# Searching crystals that contain zinc for a target band gap

We search 11 crystals that contain zinc for a band gap of 3.95 eV, with a tolerance of 0.20 eV, calculating one candidate at a time with MS2 in VASP. Structural relaxation was done beforehand, with PBEsol. The table below lists the mean atomic mass of each candidate, which is already known.

| candidate | structure | mean atomic mass (u) |
|---|---|---|
| ZnO | rock salt | 40.69 |
| MgSc4ZnO8 | F-43m | 28.39 |
| ZnHgSeO | P3m1 | 90.23 |
| ZnCd4Se3S2 | Cm | 81.61 |
| Ba2ZnTeO6 | Fm-3m | 56.36 |
| ZnCO3 | R-3c | 25.08 |
| ZnPd | P4/mmm | 85.90 |
| ZnCd2SeS2 | I-4m2 | 72.22 |
| Zn3HgTe3S | P3m1 | 101.45 |
| SrZn2Sb2 | P-3m1 | 92.38 |
| ZnCd4Se5 | Cm | 90.99 |

For crystals that contain zinc, previous calculations suggest that as the mean atomic mass rises, the band gap tends to fall. We choose the next candidate on that basis. The first candidate is ZnCd4Se5, whose band gap comes out at 1.04 eV. The result is below the target, so we move to a crystal with a lower mean atomic mass. We choose ZnO (40.69 u), which gives 0.91 eV. Contrary to the rule of thumb, ZnO takes us further from the target. Clearly the mean atomic mass does not decide everything, but we carry on. Since the value is too low, we try ZnCO3, whose mean atomic mass is lower at 25.08 u. The result is 4.09 eV. As this falls within the tolerance, the search ends with this crystal, after three runs in total.